Adjusting biaxial strain in the (0001) plane to reach a chosen mean nearest-neighbour distance in Bi3SbTe6 (R3m)

Target: a mean nearest-neighbour distance of 3.0612 Å for Bi3SbTe6 (R3m), within 0.0020 Å. To get there, the biaxial strain in the (0001) plane is changed and each run is calculated in VASP with PBE+D3(BJ). We can set up runs at -3, -2, -1 and 0 % and at no other setting.

Beginning with −1 %, the value comes out at 3.0738 Å. Current value too high. As stretching a crystal usually moves its atoms apart, −2 % is the setting to try now. It gives 3.0651 Å.

The last step went the right way but not far enough. Further on, at −3 %, the value is 3.0567 Å. Neither −3 % nor −2 % comes within the tolerance, though 3.0612 Å lies between their results and no setting lies between them. Nearest: −2 %, with 3.0651 Å. Drawing a straight line between the results gives about −2.5 %.

Below are the runs, in the order they were done.

| strain (%) | mean nearest-neighbour distance (Å) |
|---|---|
| −1 | 3.0738 |
| −2 | 3.0651 |
| −3 | 3.0567 |